### Which of the films with (111) faces has the wanted surface energy?

Here the question was which of 10 films with (111) faces reaches a surface energy of 1.458 J/m², to within 0.060 J/m². The candidates were done one after another with r2SCAN in VASP. The table below lists the mean nearest-neighbour distance for each candidate, as known from earlier calculations.

| candidate | crystal structure | film | mean nearest-neighbour distance (Å) |
|---|---|---|---|
| Pd3Sn(111) | Cu3Au type | 9.2 Å | 2.7939 |
| YSn3(111) | Cu3Au type | 13.4 Å | 3.1423 |
| Ba(111) | fcc | 14.3 Å | 4.4671 |
| CuAu3(111) | Cu3Au type | 6.9 Å | 2.7708 |
| Rb2SnBr6(111) | Fm-3m | 6.1 Å | 2.8342 |
| Ni3Sn(111) | Cu3Au type | 4.2 Å | 2.4701 |
| Rb2S(111) | antifluorite | 4.5 Å | 3.3721 |
| Ni2Si(111) | antifluorite | 6.1 Å | 2.2370 |
| Cs2SnI6(111) | Fm-3m | 13.3 Å | 3.1488 |
| YIn3(111) | Cu3Au type | 5.3 Å | 3.0391 |

Earlier results for films with (111) faces show that those with a larger mean nearest-neighbour distance mostly have a lower surface energy. That gives a sensible way to choose which candidate to try. Starting with Ba(111), the calculated surface energy is 0.323 J/m². That is too low, so the next candidate should have a smaller mean nearest-neighbour distance: Rb2S(111), with a mean nearest-neighbour distance of 3.3721 Å. It gives 0.177 J/m². Against expectation, the result for Rb2S(111) is further from the target. The mean nearest-neighbour distance is evidently not the whole story, so the search continues. Since the value falls short, the next candidate is Ni3Sn(111), whose mean nearest-neighbour distance of 2.4701 Å is smaller. The result is 1.493 J/m². At 1.493 J/m², the result for Ni3Sn(111) is within the tolerance, and the search stops after three runs.